This part concerns RbInS2 (I-42d). Using LDA calculations in SIESTA, I search for the pressure at which its volume per atom is 26.65 Å³, give or take 0.20 Å³. My runs are restricted to 0, 1.5, 3 and 4.5 GPa.

I started at 0 GPa, which gives 28.06 Å³. The value so far was too high. Since pressure lowers the volume per atom, I moved to 3 GPa, on the side this points to, and obtained 25.47 Å³. The linear estimate from the last two runs is about 1.6 GPa. At 1.5 GPa, the nearest setting I can use, the result is 26.57 Å³. This result lies within the tolerance, and I ended the search at this point.